# Worked example: a target band gap among crystals that contain aluminium

Find, among 10 crystals that contain aluminium, one with a band gap of 0.7 eV within 0.1 eV. Each candidate is calculated in turn with r2SCAN+D3(BJ) in GPAW. The structures had been relaxed beforehand with a different method, HSE06. The candidates, with their known mean atomic mass:

| candidate | structure | mean atomic mass (u) |
|---|---|---|
| AlAu2BSe4 | I-4 | 93 |
| LaLuAl2O6 | P-3m1 | 46 |
| AlGa2Ag3S6 | P31m | 57 |
| AlAgS2 | I-42d | 50 |
| Al2GaAg3S6 | P31m | 53 |
| Al2AgAuS4 | I-4 | 61 |
| Na2AlBSe4 | I-4 | 50 |
| AlAuS2 | I-42d | 72 |
| AlAgS2 | P3m1 | 50 |
| AlAg2BSe4 | I-4 | 71 |

For crystals that contain aluminium, earlier results show that those with a higher mean atomic mass mostly have a smaller band gap, so the choice follows mean atomic mass.

1. Calculating AlAuS2 first yields a band gap of 1.3 eV.
2. Too high, so the next pick has a higher mean atomic mass: AlAu2BSe4, 93 u, giving 0.7 eV.

This crystal meets the tolerance and ends the search.